## Screening crystals that contain zinc for a target bulk modulus

The search covers 9 crystals that contain zinc, with the goal of a bulk modulus of 116.7 GPa within 4.0 GPa. One candidate at a time is calculated with PBE, run in VASP. The table below gives the formation energy of each candidate, taken from earlier calculations.

```
candidate      structure  formation energy (eV/atom)
Zn3Cd2TeSe4         Imm2                      -0.607
MgZn6CdS8          P-42m                      -0.848
ZnCd3N             Pm-3m                       0.517
LaZn2        cubic Laves                      -0.325
Zn2NiCu             Pmmm                      -0.161
ZnCdHg2SeS3         Pmm2                      -0.404
Zn4TeS3               Cm                      -0.660
ZnSiO3               R32                      -2.018
Mg2ZnCdO4            R3m                      -1.905
```

In earlier results for crystals that contain zinc, candidates with a higher formation energy have mostly had a lower bulk modulus. This is used here to narrow the choice.

1. The search starts with ZnCdHg2SeS3. Its calculated bulk modulus is 52.4 GPa.
2. The result lies below the target, so the next choice is MgZn6CdS8, with a lower formation energy of -0.848 eV/atom. This gives 65.7 GPa.
3. To raise the value toward the target, we move to a lower formation energy with Mg2ZnCdO4, whose formation energy is -1.905 eV/atom. Its result is 146.3 GPa.

No untried candidate has a formation energy between -1.905 eV/atom and -0.848 eV/atom, which is the range that the results and the search rule point to. The nearest value found was 146.3 GPa, for Mg2ZnCdO4. For this reason the search is closed without a match.